A crystal with a prescribed transverse speed of sound from among crystals of four elements

The question here is which of 8 crystals of four elements has a transverse speed of sound of 4.44 km/s, to within 0.07 km/s. I calculated the transverse speed of sound of the candidates one after another with PBEsol, using the unnamed code.

Table 1 lists the volume per atom of each candidate, taken from earlier calculations.

\begin{tabular}{lrr}
\hline
candidate & structure & volume per atom (Å³) \\
\hline
SiGe4Sn3C8 & Fmm2 & 13.08 \\
La2MnCoO6 & R-3 & 11.29 \\
Zr3Al3Ag2Pd & P-62m & 17.95 \\
TaAlCoNi & P4mm & 12.59 \\
Ta2VWC2 & P3m1 & 12.56 \\
BaAg2GeSe4 & I222 & 25.86 \\
CuGeAsS & R3m & 19.72 \\
Al2GaB3N6 & P3m1 & 8.31 \\
\hline
\end{tabular}

Among crystals of four elements, a larger volume per atom has in earlier calculations mostly gone together with a lower transverse speed of sound, and I relied on this to choose the next candidate.

I started the search with Al2GaB3N6, whose transverse speed of sound came out as 5.91 km/s. That is too high. Moving to a larger volume per atom, I calculated SiGe4Sn3C8, whose volume per atom is 13.08 Å³, and found 4.48 km/s. This agrees with 4.44 km/s within the tolerance, so no further candidates needed to be examined.